Calculations with r2SCAN in VASP 6.6.1 are made one candidate at a time to find which of 13 crystals that contain magnesium has a formation energy of −2.108 eV/atom, within 0.100 eV/atom.

For each candidate, the mean nearest-neighbour distance from previous calculations is given in the table below.

```json
[
  {"candidate": "MgCdO2", "structure": "P4/mmm", "mean nearest-neighbour distance (Å)": 2.27},
  {"candidate": "Mg5CdAs4", "structure": "P-42m", "mean nearest-neighbour distance (Å)": 2.66},
  {"candidate": "MgHg3Se4", "structure": "Pm", "mean nearest-neighbour distance (Å)": 2.63},
  {"candidate": "Mg2ZnAs2P4", "structure": "P-42m", "mean nearest-neighbour distance (Å)": 2.48},
  {"candidate": "Mg5Pb", "structure": "R32", "mean nearest-neighbour distance (Å)": 3.19},
  {"candidate": "Mg4PbSe2S3", "structure": "I4mm", "mean nearest-neighbour distance (Å)": 2.59},
  {"candidate": "LaMgInO4", "structure": "I4mm", "mean nearest-neighbour distance (Å)": 2.01},
  {"candidate": "MgZn2O3", "structure": "I4/mmm", "mean nearest-neighbour distance (Å)": 2.12},
  {"candidate": "Mg2TiGeO6", "structure": "Cc", "mean nearest-neighbour distance (Å)": 1.82},
  {"candidate": "MgPt", "structure": "CsCl type", "mean nearest-neighbour distance (Å)": 2.71},
  {"candidate": "Mg2AuSn", "structure": "F-43m", "mean nearest-neighbour distance (Å)": 2.99},
  {"candidate": "Mg2Cd2Te2SeS", "structure": "Pmm2", "mean nearest-neighbour distance (Å)": 2.61},
  {"candidate": "MgSc2SnO6", "structure": "Imm2", "mean nearest-neighbour distance (Å)": 2.02}
]
```

Earlier results for crystals that contain magnesium show that a larger mean nearest-neighbour distance mostly comes with a higher formation energy. This trend guides the choice of candidates.

The calculation for Mg2TiGeO6, chosen first, gives a formation energy of −2.762 eV/atom. The value lies below the target, so MgSc2SnO6, whose mean nearest-neighbour distance is larger at 2.02 Å, is calculated next. It gives −2.928 eV/atom. The result of MgSc2SnO6 did not follow the working rule and moved away from the target. Other factors besides the mean nearest-neighbour distance are involved, and further candidates are calculated. With the result too low, the search turns to a larger mean nearest-neighbour distance. MgCdO2, with 2.27 Å, gives −1.986 eV/atom. The linear estimate from the last two results is a mean nearest-neighbour distance of about 2.24 Å. MgZn2O3, with 2.12 Å, is the nearest remaining candidate. Its result is −2.053 eV/atom. The search ends here, since this crystal meets the target within the tolerance.